At which biaxial strain in the (001) plane does the in-plane stress of NaLiSn4As4 (P2/m) come to −1.77 GPa, within 0.20 GPa? We answer this with calculations using PET-OMAD-S in UPET. Runs are possible only at -1.6, -0.8, +0.8 and +1.6 %, and the search therefore stays within this set.

The first run, at +0.8 %, gives 0.74 GPa. So far the value is too high. We know that more stretching needs more tensile stress. The next run therefore uses −1.6 % and returns −1.77 GPa. This is close enough to the target of −1.77 GPa, and the protocol ends after two runs.